Searching among crystals that contain germanium for a chosen formation energy

Which of 11 crystals that contain germanium reaches a formation energy of −0.24 eV/atom, within 0.06 eV/atom? We compute candidates one by one using PBEsol in GPAW 26.7.0.

The table lists the volume per atom of every candidate, taken from earlier calculations.

| candidate | structure | volume per atom (Å³) |
|---|---|---|
| GeSb2S4 | I-4m2 | 22.335 |
| Ni3Pt3SiGe2 | Pm | 13.332 |
| Co2WGeO7 | Cm | 12.398 |
| TiGeO4 | Cmmm | 9.971 |
| Cs2Ge2BrCl5 | Cmmm | 29.144 |
| GeSnTeSe | Pmm2 | 27.336 |
| Si2Ge2SnPb | Cm | 26.122 |
| TiNbGe | P-62m | 16.085 |
| ZrHfCo4SiGe3 | Amm2 | 13.915 |
| ZrGe | NiAs type | 20.768 |
| GeSnPb2 | P-4m2 | 34.513 |

For crystals that contain germanium, earlier results link a larger volume per atom to a higher formation energy in most cases. That guides which candidate comes next.

ZrGe goes first, with a formation energy of −0.61 eV/atom.

Below target, so a larger volume per atom is next: Si2Ge2SnPb (26.122 Å³) gives 0.17 eV/atom.

From the last two results, a straight line places the target at a volume per atom of about 23.308 Å³. GeSb2S4, with 22.335 Å³, lies closest and yields −0.22 eV/atom.

This is the crystal we want, and the search ends.